# Finding the right biaxial strain in the (001) plane for a chosen density in InAg6Sn (P4/mmm)

The goal is a density of 9.999 g/cm³ for InAg6Sn (P4/mmm), give or take 0.020 g/cm³. The question is what biaxial strain in the (001) plane gets there. We use r2SCAN calculations in the unnamed code to find out. Runs were possible at a fixed set of settings only. These were -4.5, -3, -1.5 and 0 %.

A first calculation at 0 % gives 9.820 g/cm³. It is known that stretching a crystal usually lowers its density. With the value too low, the search turns to −1.5 %. The result there is 9.875 g/cm³. Fitting a straight line to the last two runs gives about −4.9 %. So the next run is at −4.5 %. It gives 10.157 g/cm³. A straight line through the last two runs hits the target at about −2.8 %. The nearest available setting is −3 %. It gives 9.999 g/cm³. The value is within the tolerance. No further runs are needed.